The task: find the biaxial strain in the (001) plane that gives Si2N2O (Cmc2_1) a minimum direct gap of 5.226 eV, within 0.020 eV. We use PBEsol in VASP 6.6.1. The available runs use -3, -2, -1 and 0 %, and nothing lies in between.

The search begins at 0 %, which gives 4.936 eV.

The search starts at the end of the available range, but the value there is too low. As a result, every remaining candidate lies on one side, and -2 % comes next. It yields 5.239 eV.

The search ends here, since the result matches 5.226 eV within the tolerance.